A target elastic constant C33 among crystals that contain aluminium

One candidate at a time, PET-MAD-S 1.6 calculations in UPET 0.3.1 give the elastic constant C33 of 10 crystals that contain aluminium, until one reaches 106.9 GPa within 8.0 GPa. Values of the volume per atom, known from earlier calculations, are available for every candidate:

```
candidate          volume per atom (Å³)
AlIn2As2N (I-4m2)                  21.8
Al5SbAsP3 (R3m)                    22.6
Al3Cd (P-6m2)                      17.6
AlIn2P3 (I-4m2)                    23.9
Al2CuIr (P4/mmm)                   13.2
AlRuN2 (R-3m)                       9.0
AlGaInSb3 (I4mm)                   26.9
Al2GaSb3 (I-4m2)                   29.3
Ti3TaAl2N2 (P3m1)                  13.3
Hf2AlCu (Heusler)                  17.6
```

Earlier results for crystals that contain aluminium show that those with a larger volume per atom mostly have a lower elastic constant C33. The search uses this to choose the next candidate. For Hf2AlCu, the first candidate, the result is 127.3 GPa. With the value too high, AlIn2As2N follows, with a larger volume per atom of 21.8 Å³. It yields 110.2 GPa. The result is close enough to the target, and the search stops at this crystal.